Here we look for a pressure that brings the lattice parameter a of TaVO5 (Pm) to 3.71 Å. The tolerance is 0.01 Å. The runs use PBEsol in VASP. Keep the available settings in mind. They are 0, 1.5, 3, 4.5 and 6 GPa, and nothing in between.

At 4.5 GPa, the first run gives 3.73 Å.

The last value was too high. Since pressure usually shortens the lattice parameters, the right move is toward 6 GPa. The result there is 3.71 Å.

This is close enough to the target of 3.71 Å, and we stop after two runs.